Finding the pressure that gives Cs2TiBr3Cl3 (R3m) the wanted band gap

The goal is a band gap of 1.411 eV, within 0.010 eV, for Cs2TiBr3Cl3 (R3m). The setting to adjust is the pressure, and each run uses PBE in Quantum ESPRESSO 7.5. Before these calculations, the structures had been relaxed with another method, PBEsol. Keep in mind that calculations are possible at 0, 1.5, 3 and 4.5 GPa only.

We start at 1.5 GPa and obtain 1.555 eV. This is too high, and a single run does not show which way to go, so a second run is made at 4.5 GPa. It gives 1.407 eV. This result lies within the tolerance, and the search ends here. For exactly 1.411 eV, interpolation between the runs gives a setting of about 4.42 GPa.